Task: among 15 crystals that contain arsenic, find one with an effective electron mass of 0.08 mₑ, within 0.01 mₑ. Method: PBE+D3. Program: SIESTA. One candidate per run. The structures used here come from a relaxation with PBEsol. That step came first. The candidates and their band gap, as known from earlier calculations, are as follows.

\begin{tabular}{lrr}
\hline
candidate & structure & band gap (eV) \\
\hline
GaAs & wurtzite & 0.619 \\
Al3Ga2As3P2 & Imm2 & 1.446 \\
Ga3SbAsP & Imm2 & 0.437 \\
Ga6SbAs2P3 & Cm & 0.341 \\
Al3In2As5 & Imm2 & 0.917 \\
AlGa2As2P & P1 & 1.401 \\
Ga3SbAsP & Cm & 0.344 \\
Al3In2As3P2 & Imm2 & 1.025 \\
GaBSbAs & R3m & 0.785 \\
Al3In2As4P & Imm2 & 0.981 \\
Al2In3As5 & Imm2 & 0.531 \\
Ba2CaAs2 & Cmc2\_1 & 1.025 \\
AlAs & wurtzite & 1.819 \\
Al3In2As2P3 & Cm & 1.097 \\
Ga3AsP2 & P3m1 & 1.341 \\
\hline
\end{tabular}

Earlier results for crystals that contain arsenic show a trend. Those with a larger band gap mostly have a larger effective electron mass. This guides the choice of candidates. Run 1 is for Al3Ga2As3P2. It gives 0.23 mₑ. The last result is too high, so the search moves to a smaller band gap. Al3In2As5 (0.917 eV) gives 0.07 mₑ. This crystal meets the target. The search is complete.